## Screening crystals that contain nitrogen by band gap

Target: a band gap of 2.211 eV, within 0.090 eV. Candidates: 10 crystals that contain nitrogen. I calculate them one by one with r2SCAN, in GPAW. I relaxed all crystal structures with PBEsol before these calculations.

The mean atomic mass of each candidate is already known:

```
candidate   structure  mean atomic mass (u)
ScAlN2           P3m1                  25.0
Al2GaInN4          Cm                  36.8
Ga4P3N          P-43m                  48.2
MoN           WC type                  55.0
Al2GaIn3N6       P31m                  46.0
Al3Ga3PN5          P1                  32.6
AlGaPN         Pmc2_1                  35.4
Ca2ZnN2        I4/mmm                  34.7
PtPN3            Amm2                  53.6
GaInN2          I-42d                  53.1
```

My choice follows earlier results for crystals that contain nitrogen, in which the band gap is mostly smaller where the mean atomic mass is higher.

I begin with AlGaPN and get a band gap of 0.542 eV. Too low a result was obtained, and the next candidate, ScAlN2, was picked for its lower mean atomic mass of 25.0 u. Its result is 3.691 eV. The last two results, joined by a straight line, point to a mean atomic mass of about 29.9 u. I pick Al3Ga3PN5, at 32.6 u, and get 2.247 eV. That is the crystal sought. I needed three runs to find it.